We searched for the share of Mg replaced by Zn that brings the mean nearest-neighbour distance of MgSe (rock salt) to 2.7532 Å within 0.0030 Å, calculating each setting with PBE in the unnamed plane-wave code. Calculations are available only at 0, 25, 50, 75 and 100 %, so the answer is limited to these settings.

The search began at 50 %, where the value is 2.7204 Å. That falls short of the target. To learn which way to move, we ran a second calculation at 100 %, with a result of 2.6843 Å. A linear estimate from the last two runs points to about 5 %. We used 0 %, as near to this as possible, and found 2.7541 Å. This lies within the tolerance around the target of 2.7532 Å, so the search ends after three runs.